Aim: among 14 crystals of space group P-3m1 that contain ruthenium, find one with a mean nearest-neighbour distance of 2.5351 Å, within 0.0200 Å. Candidates are calculated one by one with PBEsol in VASP.

Known mean atomic mass of the candidates:

```
candidate    mean atomic mass (u)
Ba3CaRu2S9                   62.8
Sc5RuN6                      34.2
Ba3SrRu2O9                   56.4
Al2Ru                        51.7
Ru3Mo2                       99.0
RhRu2                       101.7
NiCuRu4                      87.8
Sc2TiRu3                     73.5
Ba3RuSn2O9                   59.6
TiNb3Al2Ru6                  82.2
RuMoN2                       56.3
Ba3CaRu2O9                   53.2
TiTa2Ru3                    118.8
Ba3CaRu2Se9                  91.0
```

The choice is guided by earlier results for crystals of space group P-3m1 that contain ruthenium: a higher mean atomic mass has mostly come with a larger mean nearest-neighbour distance.

The search starts with Ru3Mo2, which gives 2.6577 Å. The result is too high. Next comes NiCuRu4, whose mean atomic mass is lower (87.8 u). It gives 2.5919 Å. A straight line through the last two results puts the target at a mean atomic mass of about 78.1 u. Of those left, TiNb3Al2Ru6 comes nearest (82.2 u) and gives 2.6473 Å. Moving away from the target, TiNb3Al2Ru6 shows that mean atomic mass is not the only factor. The search goes on. To come down, the next choice is Sc2TiRu3, whose mean atomic mass of 73.5 u is lower. It gives 2.6696 Å. The result for Sc2TiRu3 moved away from the target, against the rule of thumb, so mean atomic mass is not all that counts. The search goes on. To come down, the next choice is Ba3RuSn2O9, whose mean atomic mass of 59.6 u is lower. It gives 2.1986 Å. A straight line through the two latest results reaches the target at a mean atomic mass of about 69.5 u. Next is Ba3CaRu2S9, the closest left at 62.8 u, giving 2.5383 Å. This is the crystal that was wanted, and the search ends.